## Screening crystals that contain gallium by shear modulus

Search over 10 crystals that contain gallium for a shear modulus of 91 GPa, within 3 GPa. One MACE-MPA-0 calculation per candidate, run in MACE.

The candidates and their mean nearest-neighbour distances, as found in earlier calculations, are as follows.

| candidate | mean nearest-neighbour distance (Å) |
|---|---|
| ScAl2Ga5O12 (R3) | 1.93 |
| Li3AlGa2O6 (P-31m) | 2.02 |
| Mg6Al3GaO12 (Cm) | 1.95 |
| AlGa2N3 (I-4m2) | 1.93 |
| AlGa2InSb4 (P3m1) | 2.70 |
| GaIn3As4 (Pm-3m) | 2.82 |
| Ga3SbPN (Cm) | 2.17 |
| GaAuAsCl (I2_12_12_1) | 2.43 |
| Sc4AlGaAs6 (P3m1) | 2.58 |
| AlGa2SbAs2 (P3m1) | 2.52 |

Earlier results for crystals that contain gallium show that those with a larger mean nearest-neighbour distance mostly have a lower shear modulus. This guides the choice of the next candidate.

The search starts at AlGa2InSb4, which gives a shear modulus of 23 GPa. To bring the value up, ScAl2Ga5O12 is chosen for its smaller mean nearest-neighbour distance (1.93 Å). Result: 92 GPa. ScAl2Ga5O12 meets the target with 92 GPa.